At what share of Ti replaced by Sn does the formation energy of TiO2 (P6_222) reach -2.44 eV/atom, to within 0.09 eV/atom? We answer this with calculations using PBE in VASP. In this exercise the calculations can be carried out only at the settings 0, 33.3, 66.7 and 100 %, so the answer must be chosen from among these values.

The first run, at 0 %, gives -3.03 eV/atom. The value from the first run, made at an extreme setting, is too low. Because no setting lies further out on that side, the search must turn toward the others, and the next run, with 33.3 %, gives -2.46 eV/atom. The result lies within the tolerance, and the search for -2.44 eV/atom is complete after two runs.